**Finding a target density for Li2S (antifluorite) by varying the pressure**

Here we search for the pressure that gives Li2S (antifluorite) a density of 1.85 g/cm³, with a tolerance of 0.02 g/cm³, by running PBEsol calculations in Quantum ESPRESSO. Runs are available at 0, 3, 6 and 12 GPa and at no other settings.

Starting at 0 GPa, the calculation returns 1.69 g/cm³. A value that is too low can be corrected with some basic physics: pressure raises the density. So we move to 3 GPa. This gives 1.80 g/cm³.

We are closer but not there yet. A run further on, at 6 GPa, gives 1.89 g/cm³. This search does not succeed. The neighbouring settings 3 GPa and 6 GPa give results on either side of the target of 1.85 g/cm³, but both are outside the tolerance. The closer result belongs to 6 GPa, at 1.89 g/cm³. Joining the two results with a straight line, we would expect the target at about 4.7 GPa.